Question: at which biaxial strain in the (0001) plane does the effective hole mass of SiC (P6_3mc) reach 0.61 mₑ, within 0.01 mₑ? The answer is obtained from PBE calculations in VASP. Calculations are available only at -3, -2, -1 and 0 %.

The first run, at -1 %, gives 0.72 mₑ. The result lies above the target. To find out which way the value moves, a run at -3 % is made, giving 0.74 mₑ. The last step moved the value away from the target. The next run is therefore on the other side, at 0 %, and gives 0.61 mₑ. This meets the target within the tolerance. No further runs were made.

The following table lists all runs, ordered by time of execution.

| strain (%) | hole mass (mₑ) |
|---|---|
| -1 | 0.72 |
| -3 | 0.74 |
| 0 | 0.61 |